We determine the biaxial strain in the (001) plane for which the volume per atom of Si (diamond) equals 20.41 Å³ within 0.03 Å³, and we do so by running PET-MAD-S 1.6 calculations in UPET. The calculations are possible at -1, 0, +1 and +2 % and at no other setting.

The first run, at 0 %, gives 20.18 Å³. The current value is too low, and stretching a crystal usually gives it more volume. The next setting is therefore +2 %. It returns 20.64 Å³. A straight line through the last two runs reaches the target at about +1.0 %. The nearest available setting is +1 %, which gives 20.42 Å³. Since the value is within the tolerance, the search ends.

Here are all the runs described above, listed from first to last:

\begin{tabular}{lr}
\hline
strain (\%) & volume per atom (Å³) \\
\hline
0 & 20.18 \\
2 & 20.64 \\
1 & 20.42 \\
\hline
\end{tabular}